At what biaxial strain in the (100) plane does the minimum direct gap of LuScTa2O8 (P2) reach 4.06 eV, within 0.01 eV? This is determined by calculations with PBEsol in CP2K 2026.2. Before these calculations, the structures were relaxed with r2SCAN, which is not the method used here. Calculations are possible at -0.75, 0, +0.75 and +1.5 % and at no other settings.

The initial run at 0 % gives a value of 4.09 eV. Too high. With one run only, the direction is unclear, and a second run at +1.5 % is made. It yields 4.03 eV. A straight line through the last two runs reaches the target at about +0.75 %. The nearest setting available is +0.75 %, which gives 4.06 eV. This is within the tolerance, and the search ends here.